## Locating a crystal with a given effective hole mass among crystals that contain oxygen

The search is among 11 crystals that contain oxygen. The target is an effective hole mass of 0.61 mₑ, within 0.05 mₑ. Calculations are made singly, with r2SCAN+D3(BJ) in the unnamed plane-wave code. For the structures, an earlier relaxation with r2SCAN was used. The minimum direct gap of each candidate is known from earlier calculations. The values are listed below.

| candidate | structure | minimum direct gap (eV) |
|---|---|---|
| MgSc2GeO6 | P2_1/c | 5.1 |
| Al2GaInO6 | Cm | 3.2 |
| La3Si2N3O4 | I-4m2 | 2.2 |
| La3Ti2N3O4 | I-4m2 | 1.4 |
| YAl2InO6 | Cm | 3.5 |
| Sc2NbSbO8 | Cm | 4.2 |
| KScTi2O6 | Amm2 | 3.5 |
| KScHf2O6 | Amm2 | 4.2 |
| Ca2LaTaO6 | C2/m | 4.2 |
| Al3InO6 | R-3 | 4.7 |
| ZrGeO4 | Pmn2_1 | 2.7 |

The choice is guided by earlier results for crystals that contain oxygen. In these, a larger minimum direct gap mostly went with a larger effective hole mass.

A first calculation is made for KScTi2O6. It gives 1.61 mₑ. The value is too high. The next candidate, ZrGeO4, has a smaller minimum direct gap (2.7 eV). For it, 1.81 mₑ is obtained. Against the rule of thumb, ZrGeO4 led away from the target. Clearly, the minimum direct gap does not decide everything. Further candidates are tried. With the result too high, La3Si2N3O4 is chosen next for its smaller minimum direct gap of 2.2 eV. It gives 1.06 mₑ. This is too high. So a crystal with a smaller minimum direct gap is taken next: La3Ti2N3O4, with 1.4 eV. It gives 0.63 mₑ. The target of 0.61 mₑ is met by this crystal. The search stops here.